Calculations with PBE+D3(BJ) in the unnamed plane-wave code were used to find the pressure at which the density of GeS (GeS type) came to 5.48 g/cm³, to within 0.08 g/cm³. Runs were available for -2, -1, 0, 4.2 and 15 GPa, and only for these.

The search began at 0 GPa, which gave 4.07 g/cm³.

It is known that pressure raises the density. With the value too low, 15 GPa was chosen next and gave 5.44 g/cm³. This lay close enough to 5.48 g/cm³, and the search was ended after two runs.